The task: among 12 crystals that contain sodium, find one whose formation energy is -2.1587 eV/atom, within 0.0900 eV/atom. We run PBE in CP2K for one crystal at a time. From earlier calculations, each candidate has a known mean nearest-neighbour distance. The table collects them.

| candidate | structure | mean nearest-neighbour distance (Å) |
|---|---|---|
| NaPd2O3 | R-3m | 2.1242 |
| Na2WO4 | spinel | 1.9764 |
| NaLiSn4As4 | P2/m | 2.7843 |
| NaTaO3 | P4/mbm | 2.0934 |
| NaRhO2 | R-3m | 2.1753 |
| Na2MoSe4 | P-62m | 2.6728 |
| NaTaO3 | Amm2 | 2.1021 |
| KNa2ScF6 | Fm-3m | 2.2976 |
| NaInTe2 | I4/mcm | 3.0438 |
| Na2TaNbO6 | C2 | 2.0451 |
| Na2CrInO4 | C2/m | 2.1554 |
| NaInPCl | P-6m2 | 2.6122 |

Earlier results give us a rule of thumb for crystals that contain sodium. When the mean nearest-neighbour distance is larger, the formation energy is mostly higher too. This guides which candidate we try.

The first candidate is NaLiSn4As4. Its formation energy comes out as -0.2266 eV/atom. That is too high. So next we pick a crystal with a smaller mean nearest-neighbour distance: Na2CrInO4, at 2.1554 Å. It gives -1.7414 eV/atom. From the last two results, a straight line points to a mean nearest-neighbour distance of roughly 1.9821 Å. We take Na2WO4, with 1.9764 Å, as the closest. It gives -2.2184 eV/atom. It meets the target within the tolerance. We have found our crystal.